Calculations with MACE at the MACE-MPA-0 level are employed to determine the biaxial strain in the (0001) plane at which the volume per atom of Ta3Nb3CN2 (P3m1) equals 13.22 Å³ within 0.02 Å³. In practice this question can only be addressed at -2.25, -1.5, -0.75 and 0 %, since these are the only settings at which runs are possible.

The search begins at 0 %, where the result is 13.56 Å³. The result so far was too high, and since stretching a crystal usually gives it more volume, the next run used -1.5 %, which gave 13.33 Å³. A linear estimate based on the two latest runs gives roughly -2.22 %, and the calculation at the closest available setting, -2.25 %, returns 13.22 Å³. As this result falls within the tolerance around the target of 13.22 Å³, the search stopped at this point.